Which of 14 crystals that contain scandium has a transverse speed of sound of 4.92 km/s, within 0.10 km/s? The transverse speed of sound is calculated with SevenNet-l3i5 in SevenNet, one candidate at a time.

Earlier calculations give the volume per atom of each candidate, listed below.

```
candidate     structure  volume per atom (Å³)
La2ScAlO6            Cm                 15.51
ScZn4InO7      P6_3/mmc                 12.86
ScGa3        Cu3Au type                 17.53
Sc4GaN5          I4/mmm                 11.26
LaScTiAlO6           R3                 11.66
LaScNb2O8            C2                 12.84
Y6ScAlN8           C2/m                 13.69
ScInO3              R3c                 12.60
ScAlIn2O6           R-3                 11.57
ScAlO3              R-3                 10.30
ScInO3             P3m1                 12.25
ScTaO4              P-1                 11.23
ScAlO3              R3c                 10.05
Sc2GeTe2Se2        R-3m                 29.79
```

Earlier results for crystals that contain scandium show that those with a larger volume per atom mostly have a lower transverse speed of sound. This guides the choice of candidates.

First, ScAlIn2O6 is calculated. Its transverse speed of sound is 3.77 km/s. Too low. Next is ScAlO3 (R3c), whose volume per atom is smaller at 10.05 Å³. Result: 4.92 km/s. This value matches the target of 4.92 km/s within the tolerance, so the search ends with this crystal.